The task is to pick from 11 crystals that contain arsenic the one whose Debye temperature comes within 6.0 K of 291.5 K. Calculations with PET-OMat-S+D3(BJ) in UPET are run for one candidate at a time.

From earlier calculations we have the mean nearest-neighbour distance for each candidate. These values are shown below.

```
candidate        structure  mean nearest-neighbour distance (Å)
Al2InSbAs2            Imm2                                2.523
Ga4In4Sb4AsP3         P3m1                                2.501
InAs           zinc blende                                2.649
AlGa2As3                Cm                                2.456
Ga3AsP2               Imm2                                2.371
Al5As2P3             I-4m2                                2.392
Ga2AsP                P3m1                                2.396
AlGaInAs3               Cm                                2.486
AlIn4As5             I-4m2                                2.593
AlGa2In3As6           P3m1                                2.520
InAs              wurtzite                                2.647
```

Earlier results for crystals that contain arsenic show that mean nearest-neighbour distance and Debye temperature mostly move in opposite directions, so that a larger mean nearest-neighbour distance tends to go with a smaller value of Debye temperature. We use this to guide the choice among the candidates.

The first candidate is Ga3AsP2, and its Debye temperature comes out as 381.9 K.

This is too high, so we turn to a crystal with a larger mean nearest-neighbour distance: AlGaInAs3, whose mean nearest-neighbour distance is 2.486 Å. It gives 292.5 K.

This is the crystal we were looking for, and it took two runs to find it.